The task is to determine the biaxial strain in the (001) plane that brings the volume per atom of BiSCl (Pnma) to 25.552 Å³, allowing a deviation of 0.050 Å³. Each run is a PBE+D3(BJ) calculation in GPAW. Consider only -1.5, 0, +1.5 and +3 %, since runs at any other setting are not possible here.

Start with 0 %. The result is 25.176 Å³.

The current result is too low. It is known that stretching a crystal usually gives it more volume. The search therefore moves to +3 %, which gives 25.661 Å³.

We next take +1.5 %, between 0 % and +3 %, whose results enclose the target. It gives 25.407 Å³.

The settings +1.5 % and +3 % are neighbours, and the target 25.552 Å³ lies between their results, but neither result is within the tolerance. The closer of the two is +3 %, with 25.661 Å³. Linear interpolation between the two results reaches the target at about +2.4 %.